Using VASP and r2SCAN, a series of runs was performed on Fe (bcc) to locate the volume per atom at which its pressure equals −25 GPa within 1 GPa. Calculations are available only at 8.653, 10.581, 11.394 and 12.019 Å³.

The search begins at 10.581 Å³, where the result is −10 GPa. So far the value is too high. It is known that a smaller volume means a higher pressure. The search therefore continues with 12.019 Å³, and the result is −28 GPa.

The target lies between the results at 10.581 Å³ and 12.019 Å³, so the next run is at 11.394 Å³, which gives −25 GPa. This value meets the target within the tolerance, and the search is therefore complete.